The question is which of these 8 crystals of space group Imm2 has a bulk modulus of 49.58 GPa, within 3.00 GPa. The bulk modulus is calculated with SevenNet-0 in SevenNet, one candidate at a time. Earlier calculations already provide the mean nearest-neighbour distance of all candidates:

<table>
<tr><th>candidate</th><th>mean nearest-neighbour distance (Å)</th></tr>
<tr><td>AlGa4PN4</td><td>2.01</td></tr>
<tr><td>Al2In3As5</td><td>2.55</td></tr>
<tr><td>SnPb2Te2Se</td><td>3.06</td></tr>
<tr><td>AlGa3InAs5</td><td>2.51</td></tr>
<tr><td>TaNb5As2P4</td><td>2.55</td></tr>
<tr><td>AlGa3InP5</td><td>2.40</td></tr>
<tr><td>ZnCd2TeS2</td><td>2.54</td></tr>
<tr><td>AlGa3InSb5</td><td>2.72</td></tr>
</table>

For crystals of space group Imm2, earlier results link a larger mean nearest-neighbour distance to a lower bulk modulus in most cases. This is used to pick the next candidate.

1. For AlGa3InAs5, the first candidate, the result is 54.90 GPa.
2. The last result lies above the target. Going to a larger mean nearest-neighbour distance, the choice is ZnCd2TeS2 with 2.54 Å, giving 47.00 GPa.

That is within the tolerance, so this crystal is the one being looked for.